### Finding a crystal with a wanted bulk modulus among crystals of space group C2/m that contain phosphorus

Among 11 crystals of space group C2/m that contain phosphorus, which reaches a bulk modulus of 57.7 GPa to within 6.0 GPa? Calculations with UPET 0.3.1 at the PET-OMat-S level, one crystal at a time, decide it. Earlier calculations give the mean nearest-neighbour distance of each candidate:

| candidate | mean nearest-neighbour distance (Å) |
|---|---|
| SrCaZn4P4 | 2.56 |
| Ni2AsP | 2.32 |
| RuOs3P8 | 2.30 |
| CaBe2AsP | 2.40 |
| Na7Ag2P3 | 2.60 |
| Ni3P2Cl2 | 2.29 |
| Al3In5P8 | 2.57 |
| Ru3OsP8 | 2.29 |
| Mg6SbAsP2 | 2.62 |
| TaAsP | 2.57 |
| Na2TaNbP4 | 2.63 |

The choice is guided by earlier results for crystals of space group C2/m that contain phosphorus: where the mean nearest-neighbour distance is larger, the bulk modulus is mostly lower.

1. We start with Na7Ag2P3, which gives 17.2 GPa.
2. Since the value is too low, we pick SrCaZn4P4 with its smaller mean nearest-neighbour distance (2.56 Å) and obtain 63.2 GPa.

The result is within tolerance, so this is the crystal sought, and the search ends after two runs.